Finding the strain along [11-20] under uniaxial stress that gives MoP (WC type) a chosen volume per atom

This page records a search for the strain along [11-20] under uniaxial stress at which the volume per atom of MoP (WC type) comes to 13.981 Å³, with a tolerance of 0.005 Å³. All runs use PET-OMAD-S in UPET 0.3.1. The set of possible runs is fixed: -1.5, -1, -0.5 and 0 %.

A first calculation at 0 % yields 14.076 Å³. The current value is too high. It is known that stretching a crystal usually gives it more volume, so −0.5 % is the sensible next step. The run at −0.5 % gives 14.046 Å³. The linear estimate based on the last two results is about −1.58 %, so the next run is at −1.5 %, the nearest available setting. It gives 13.981 Å³. That is close enough to the target of 13.981 Å³, and the search stops after three runs.

Here is the full list of runs from this section, in the order they were run.

```
strain (%)  volume per atom (Å³)
0                         14.076
−0.5                      14.046
−1.5                      13.981
```